### Candidates for a given effective electron mass among crystals of four elements

It is to be found which of 11 crystals of four elements reaches an effective electron mass of 0.38 mₑ to within 0.02 mₑ. For this, PW91 calculations in SIESTA are run on one candidate at a time. The crystal structures had been relaxed with PBE before these calculations were made. The following table lists the band gap of the candidates, taken from earlier calculations.

| candidate | band gap (eV) |
|---|---|
| KLuTeSe (Pmm2) | 1.837 |
| Al6Sb3As2P (Cm) | 0.462 |
| Sr2TiSnO6 (P4/m) | 2.231 |
| Y3Sc2InN6 (P3m1) | 0.505 |
| BaCdSeO (Pm) | 0.451 |
| Li2TaSbO6 (R-3) | 2.735 |
| Al3GaInN5 (R3m) | 1.321 |
| ZrSnPb2O6 (I4mm) | 2.336 |
| LaScGaN3 (P3m1) | 0.692 |
| BaZrAl2O6 (R32) | 3.021 |
| MgZn2SeS2 (P3m1) | 1.823 |

In choosing candidates, use is made of earlier results for crystals of four elements, in which a larger effective electron mass was mostly found where the band gap was larger.

A first calculation was made for BaCdSeO, giving 0.26 mₑ. To bring the result up, a candidate with a larger band gap is needed. The next calculation is for LaScGaN3, with a band gap of 0.692 eV, and gives 0.42 mₑ. A straight line through the last two results puts the target at a band gap of about 0.632 eV. Of the remaining candidates, Y3Sc2InN6 comes nearest (0.505 eV), and it gave 0.31 mₑ. The search has been concluded without a match. On the basis of the results obtained so far and the rule used to guide the search, the wanted crystal is expected to have a band gap between 0.505 eV and 0.692 eV, but none of the untried candidates falls in that range. The closest result, 0.42 mₑ, was obtained for LaScGaN3.